Searching crystals that contain indium for a chosen band gap

Using HSE06 in VASP, we calculate the band gap of 13 crystals that contain indium one at a time until one reaches 0.53 eV, within 0.08 eV. The structures come from an earlier relaxation with PBEsol. Our starting point is the mean atomic mass of each candidate, listed below.

| candidate | mean atomic mass (u) |
|---|---|
| YScIn2N4 (R3m) | 52.4 |
| Lu3InN4 (C2/m) | 87.0 |
| In2Te3 (I4_1md) | 122.5 |
| In2CdO4 (Imma) | 58.0 |
| Ga2In4Sb3As3 (P3m1) | 99.1 |
| GaIn3SbP3 (Pmm2) | 78.6 |
| Al3Ga2InN6 (Cm) | 34.9 |
| AlGa2In2Sb5 (P1) | 100.5 |
| AlInSbP (Pmm2) | 73.6 |
| GaInN2 (P3m1) | 53.1 |
| LaScIn2O6 (P-6m2) | 51.0 |
| ZnIn6SiN8 (Pm) | 55.9 |
| Al2InP3 (Imm2) | 43.6 |

Earlier results for crystals that contain indium show that those with a higher mean atomic mass mostly have a smaller band gap. We use this to guide the choice. Our first choice, GaInN2, yields 1.44 eV. Too high. A higher mean atomic mass should help, so we try GaIn3SbP3 (78.6 u) and get 0.57 eV. That value matches the target, 0.53 eV, and the search ends after two runs.